Crystals that contain barium: screening for a target volume per atom

Of 16 crystals that contain barium, the one whose volume per atom equals 21.17 Å³ to within 0.90 Å³ is to be identified. Calculations are done singly, with PBEsol using SIESTA 5.4.2. The candidates and their known values of the mean atomic mass are listed below.

| candidate | mean atomic mass (u) |
|---|---|
| BaMn2As2 (I4/mmm) | 79.41 |
| Ba4As3 (I-43d) | 110.58 |
| Ba2ZrHfSe6 (P-3m1) | 101.82 |
| BaCdAsF (P4/nmm) | 85.92 |
| Ba3SrTaNbO9 (P3m1) | 61.16 |
| BaGaGeF (P4/nmm) | 74.67 |
| BaPd4O8 (R-3m) | 53.15 |
| Ba3Zr2O7 (I4/mmm) | 58.87 |
| BaGa4Sn (P3m1) | 89.16 |
| BaLi2Ta2O7 (I4/mmm) | 52.09 |
| BaBrF (P4/nmm) | 78.74 |
| BaSn2PbO6 (P4/mmm) | 67.79 |
| BaSrNb2O6 (P4/mmm) | 50.68 |
| BaSrSbCl (P4/mmm) | 95.54 |
| Ba4Te3Se (Pm-3m) | 126.39 |
| BaNbSbO6 (P312) | 49.78 |

For crystals that contain barium, previous results indicate that the volume per atom is mostly larger when the mean atomic mass is higher. This is used to order the candidates. Starting with Ba4As3, the result was 34.35 Å³. As the value is too high, the search moved to a lower mean atomic mass, choosing BaGaGeF (74.67 u). The calculation gave 21.77 Å³. The result matches the target of 21.17 Å³, so this is the crystal that was looked for. The search took two runs.